A crystal with a set mean nearest-neighbour distance, sought among crystals of space group Imm2

The task is to find, among 16 crystals of space group Imm2, a crystal whose mean nearest-neighbour distance is 1.9397 Å, with a tolerance of 0.0200 Å. Each candidate is calculated in turn using PBEsol in SIESTA 5.4.2. As a guide, the table below shows the mean atomic mass of each candidate, known beforehand.

\begin{tabular}{lr}
\hline
candidate & mean atomic mass (u) \\
\hline
HfTiNbN3 & 60 \\
YAl2InO6 & 35 \\
Sr2CdWO6 & 57 \\
Ga2InSbAs2 & 88 \\
VWN2 & 66 \\
Zn4CdTe4S & 92 \\
Si4Ge3Sn3 & 69 \\
AlIn2As3 & 80 \\
SiGe & 50 \\
Ta3VWC5 & 84 \\
Ta4Nb4P7C & 83 \\
YNbO4 & 41 \\
SiGe5 & 65 \\
TaVN2 & 65 \\
TaNbSb2 & 129 \\
Hf2CoRu2Si4 & 81 \\
\hline
\end{tabular}

Within crystals of space group Imm2, earlier calculations suggest that a higher mean atomic mass usually comes with a larger mean nearest-neighbour distance. That tendency guides which candidate is tried next.

We start with SiGe. Its mean nearest-neighbour distance is 2.3847 Å. Since the value exceeds the target, the next candidate should have a lower mean atomic mass. This is YAl2InO6, at 35 u, which yields 1.9475 Å. That matches the target, 1.9397 Å, and the search ends here.